Among 12 crystals that contain zinc, we look for one whose effective hole mass is 0.190 mₑ, allowing 0.030 mₑ. Each candidate's effective hole mass is calculated in turn using PBE+D3(BJ) in VASP 6.6.1. From earlier calculations, the minimum direct gap of each candidate is already known, and the values are listed below.

| candidate | structure | minimum direct gap (eV) |
|---|---|---|
| Mg2ZnO3 | I4/mmm | 3.3 |
| Zn8Se3S5 | P3m1 | 1.4 |
| Zn2PI | P3m1 | 0.8 |
| ZnCd3Se4 | I-42m | 0.7 |
| Zn3Pb5O8 | P4mm | 0.8 |
| ZnHgS2 | P3m1 | 0.4 |
| Zn3Te2Se | P3m1 | 0.6 |
| MgZn2PbTe4 | P-4m2 | 1.4 |
| ZnAl2P2I2 | Fmm2 | 1.4 |
| Zn2PI | R3m | 0.9 |
| Zn2SO4 | P2/c | 3.1 |
| ZnHgCl4 | P-4m2 | 2.3 |

To decide which candidate to try, we rely on earlier results for crystals that contain zinc, in which those with a larger minimum direct gap mostly also have a larger effective hole mass.

Beginning with Zn2PI (R3m), we find an effective hole mass of 0.231 mₑ. The result is too high, so we pick Zn3Pb5O8, which has a smaller minimum direct gap of 0.8 eV. Its calculation gives 0.773 mₑ. The result for Zn3Pb5O8 does not follow the expected trend and lies further from the target. So the minimum direct gap is not all that counts, and the search goes on. Since the result is above the target, we turn to a crystal with a smaller minimum direct gap, namely ZnHgS2 (0.4 eV). It gives 0.200 mₑ. This is the crystal we were looking for, so the search ends here after three runs.